The question here is simple: which biaxial strain in the (001) plane gives Al4Bi2O9 (Pbam) a volume per atom of 11.56 Å³, to within 0.02 Å³? We answer it step by step with PET-OMat-S+D3(BJ) calculations in UPET. You cannot pick any setting you like, though. A run can be carried out at -2.25, -1.5, -0.75 and 0 % only.

We begin at 0 %, which gives 11.95 Å³. So far the value is too high. Since stretching a crystal usually gives it more volume, the next setting to try is -1.5 %, which gives 11.69 Å³.

The last two runs define a straight line, which crosses the target near -2.25 %. The closest setting on offer is -2.25 %. It gives 11.57 Å³. This is within the tolerance, so the search ends here.